Search for the biaxial strain in the (001) plane that gives Si2GeO6 (C2) a target density

Target: a density of 3.30 g/cm³ for Si2GeO6 (C2), within 0.01 g/cm³, reached by adjusting the biaxial strain in the (001) plane. Each run is a PET-MAD-S 1.6 calculation in UPET 0.3.1. Calculations are possible at -2, -1, 0, +1 and +2 % and at no other setting.

The search begins at 0 %, which gives 3.19 g/cm³. So far the result is too low. It is known that stretching a crystal usually lowers its density. The next setting was therefore -1 %, which gave 3.24 g/cm³. A straight line through the last two runs reaches the target at about -2.2 %. The nearest available setting, -2 %, gives 3.30 g/cm³. With this, the target of 3.30 g/cm³ is matched within the tolerance. The search ends here.